In this part we want to find the thickness of a hydrogen-capped film with (111) faces at which the band gap of C (diamond) reaches 3.838 eV, within 0.030 eV. To answer this we ran calculations with HSE06 in VASP. We did not relax the structures in this step. They had already been relaxed with PBEsol. The runs were limited to 4.1, 8.2, 12.3 and 16.4 Å, so no other settings were available to us.

The run at 16.4 Å comes out at 3.241 eV. The value from the first run, at the extreme setting, was too low. With only one direction left to go, we moved on to 12.3 Å. This run gave 3.324 eV. The direction was right but the step too short. At 8.2 Å, further along, the result is 3.538 eV. The last step went the right way but not far enough, so we went on to 4.1 Å. It gives 3.854 eV. We stopped here, since this result is within the tolerance. In total the search took four runs.

The table that follows gives each of these runs in the order they were performed.

| thickness (Å) | band gap (eV) |
|---|---|
| 16.4 | 3.241 |
| 12.3 | 3.324 |
| 8.2 | 3.538 |
| 4.1 | 3.854 |